Picking one of the crystals that contain lanthanum by its net spin moment per atom

We have 11 crystals that contain lanthanum. We want one with a net spin moment per atom of 0.42 μB, give or take 0.03 μB. Each candidate is calculated separately with LDA in CP2K 2026.2. Keep in mind how the structures were prepared. They were relaxed earlier with PBEsol. The next table shows one known value per candidate. It is the density of states near the Fermi level, taken from earlier calculations.

```
candidate                  DOS within 0.2 eV of the Fermi level (states/eV per atom)
LaMn2Si2 (I4/mmm)                                                               0.62
La2MnAlO6 (C2/m)                                                                0.17
La2NiSnO6 (P4/mmm)                                                              0.15
LaFeO3 (cubic perovskite)                                                       0.43
LaCrAsO (P4/nmm)                                                                0.34
La2NiSiO6 (P4/mmm)                                                              0.16
La2TiFeO6 (R-3)                                                                 0.34
La2NiGeO6 (P4/mmm)                                                              0.13
LaMnZn2 (P4/mmm)                                                                0.76
La2MnFeO6 (R-3)                                                                 0.30
LaMnGe (P4/nmm)                                                                 0.88
```

Here is a useful pattern from earlier results. Among crystals that contain lanthanum, the net spin moment per atom is mostly larger when the density of states near the Fermi level is higher. This guides the search. Let us begin with LaMn2Si2. Its net spin moment per atom is 0.72 μB. The result is above what we want. We turn to LaCrAsO, which has a lower density of states near the Fermi level of 0.34 states/eV per atom. Its calculation gives 0.59 μB. The target is lower than this. We move to a crystal with a lower density of states near the Fermi level. That is La2MnAlO6, at 0.17 states/eV per atom. The result is 0.40 μB. This is the crystal we were looking for. The search stops here.